# Finding the biaxial strain in the (001) plane that gives Ga2O3 (C2/m) a set density

At which biaxial strain in the (001) plane would the density of Ga2O3 (C2/m) come to 5.88 g/cm³, within 0.01 g/cm³? We answered this with r2SCAN runs in VASP 6.6.1. Runs were possible only at -3, -2, -1 and 0 %.

The search began at -3 %, with a result of 6.11 g/cm³. The result so far was too high. It is known that stretching a crystal usually lowers its density, so -1 % was chosen next and gave 5.96 g/cm³. A linear estimate from the last two runs put the target near +0.1 %, so we ran at 0 %, the closest setting available. It gave 5.88 g/cm³. This was within the tolerance, and the search ended after three runs.